**Locating a target volume per atom for Cd4SeS3 (Cm) by scanning the pressure**

For Cd4SeS3 (Cm), the pressure giving a volume per atom of 26.01 Å³ within 0.10 Å³ is sought through PBE calculations in VASP. We considered exclusively the values 0, 2, 4 and 6 GPa.

Initially, at 6 GPa, the value is 24.57 Å³. The value so far is too low. Since pressure lowers the volume per atom, the next run uses 2 GPa and gives 26.05 Å³. This lies within the tolerance of the target, so the search ends after two runs. Between the runs, interpolation puts exactly 26.01 Å³ at approximately 2.11 GPa.